Matching a required longitudinal speed of sound within crystals of four elements

I am looking for a crystal among 12 crystals of four elements whose longitudinal speed of sound is 6.5 km/s, give or take 0.1 km/s. Each candidate is calculated separately with MACE-MPA-0 in MACE. From earlier calculations I already have the mean nearest-neighbour distance of every candidate. They are listed here.

| candidate | mean nearest-neighbour distance (Å) |
|---|---|
| AlGaIn2Sb4 (P-4m2) | 2.74 |
| Sc2ZnGeO6 (P-6m2) | 1.95 |
| Na2CdSnO4 (P-6m2) | 2.13 |
| Al4Sb2AsP (Pm) | 2.48 |
| Ba2InOsO6 (Fm-3m) | 2.20 |
| Sc2TaNbO8 (Immm) | 2.02 |
| Rb2Y2S3O (Pm) | 2.70 |
| Al2GaBN4 (Pmm2) | 1.81 |
| HfTaNb5N7 (Cm) | 2.18 |
| Mn2Fe3CoNi4 (P4mm) | 2.52 |
| Al7CoCu4Ir4 (Cmm2) | 2.55 |
| Mg2Zn2HgO5 (R3m) | 2.02 |

Earlier results for crystals of four elements show that those with a larger mean nearest-neighbour distance mostly have a lower longitudinal speed of sound. This relation guides the choice among the candidates.

For Sc2TaNbO8, the first candidate, I get 7.3 km/s.

Above the target, so next comes HfTaNb5N7, whose mean nearest-neighbour distance is larger at 2.18 Å. It gives 6.5 km/s.

HfTaNb5N7 reaches 6.5 km/s, close enough to 6.5 km/s, and ends the search.